Out of 10 crystals that contain indium, which one has a volume per atom of 17.11 Å³, to within 0.60 Å³? I calculated the candidates one by one with optB88-vdW in CP2K 2026.2.

Each candidate's mean atomic mass is known beforehand and shown below.

```
candidate    structure  mean atomic mass (u)
AlIn2Sb2P        I-4m2                    89
Al3Ga2InAs6       P3m1                    65
GaInSe2            R3m                    86
Hf2InC        P6_3/mmc                   121
Al3Ga2InP6        P3m1                    43
ScInN2            P3m1                    47
Al3Ga2InSb6       P3m1                    89
ZnIn4SiN6           Cm                    53
InSe              C2/m                    97
AlInSb2N4         P3m1                    55
```

To choose the next candidate, it helps that for crystals that contain indium a higher mean atomic mass has mostly gone with a larger volume per atom in earlier results.

First up is Al3Ga2InSb6, and its volume per atom is 31.40 Å³.

Since the result is too high, I moved to a crystal with a lower mean atomic mass, namely ScInN2 (47 u), which gives 15.30 Å³.

From a straight line through the two most recent results, the target should sit at a mean atomic mass of about 52 u. The best match left is ZnIn4SiN6 at 53 u, giving 14.17 Å³.

With ZnIn4SiN6 the value went the wrong way, contrary to the expected trend. The mean atomic mass clearly does not determine everything. Since the result is too low, I moved to a crystal with a higher mean atomic mass, namely Al3Ga2InAs6 (65 u), which gives 24.76 Å³.

A linear estimate based on the last two results points to a mean atomic mass of around 56 u. I took AlInSb2N4, whose mean atomic mass of 55 u is closest, and got 16.73 Å³.

So this is the one, and the search ends after five runs.